Selecting from crystals of space group F-43m by formation energy

Which of 11 crystals of space group F-43m has a formation energy of -0.98 eV/atom, to within 0.08 eV/atom? To answer this, the formation energy is calculated for one candidate at a time, with PBEsol in Quantum ESPRESSO. Each candidate's mean nearest-neighbour distance, known from earlier work of this kind, is given in the table that follows.

| candidate | mean nearest-neighbour distance (Å) |
|---|---|
| Mg4SiPbO8 | 1.896 |
| MgCdAuSn | 2.990 |
| CsRbInAgI6 | 3.165 |
| Cu2AuSn | 2.729 |
| TaPbSbO6 | 2.063 |
| MgTiGaIr | 2.674 |
| MgZnIn4O8 | 2.067 |
| Mn2CoSb | 2.555 |
| Zr4CuAuSe8 | 2.504 |
| MgGa4CdO8 | 2.009 |
| TaMnAlRh | 2.610 |

Earlier results for crystals of space group F-43m show that those with a larger mean nearest-neighbour distance mostly have a higher formation energy. This guides the choice of the next candidate. The first candidate is Mg4SiPbO8, whose formation energy comes out as -2.34 eV/atom. As the result lies below the target, the next choice is Zr4CuAuSe8, with a larger mean nearest-neighbour distance of 2.504 Å. It gives -1.06 eV/atom. This crystal is therefore the one we were looking for, and no further candidates need checking.